I looked for the strain along [0001] under uniaxial stress at which the volume per atom of GaInSb2 (R3m) comes to 33.48 Å³, within 0.05 Å³, using PBE in VASP. The setup allows runs at -2.4, -1.2, 0, +1.2 and +2.4 % and at no other settings.

I started at 0 %, which gives 33.27 Å³.

The value so far is too low. Since stretching a crystal usually gives it more volume, the next run was +1.2 %, which gave 33.51 Å³. The result is within the tolerance. The search is finished after two runs.